The minimum direct gap of sheets that contain antimony: a screening study

Calculations with PBE+D3(BJ) in GPAW are made one candidate at a time to find which of 11 sheets that contain antimony has a minimum direct gap of 0.47 eV, within 0.09 eV.

Values of mean nearest-neighbour distance for all candidates are available from previous calculations:

| candidate | form | mean nearest-neighbour distance (Å) |
|---|---|---|
| SnBiSbTe4 | single layer | 3.0610 |
| Sb2IBrO2 | 2 layers | 2.5827 |
| SnBiSbS4 | single layer | 2.7630 |
| In2Sb2Te3Se3 | single layer | 2.8222 |
| Bi2Sb4Te6Se3 | 2 layers | 2.9835 |
| NbSbC2 | turned 180°, Sb over Sb | 2.0900 |
| SbPO4 | single layer | 1.6326 |
| BiSbTeSe2 | turned 180°, Se over Sb | 2.8975 |
| AgSbP2Se6 | 2 layers | 2.3277 |
| SbBr3 | single layer | 2.8293 |
| BiSbSe3 | turned 180°, Se over Sb | 2.8580 |

Among sheets that contain antimony, those with a larger mean nearest-neighbour distance have mostly had a smaller minimum direct gap in earlier results, and the search uses this as a guide. Candidate 1 is SbPO4, and the result is 4.49 eV. With the result too high, the search turns to a larger mean nearest-neighbour distance. Bi2Sb4Te6Se3, with 2.9835 Å, gives 0.49 eV. The search ends here, since this crystal meets the target within the tolerance.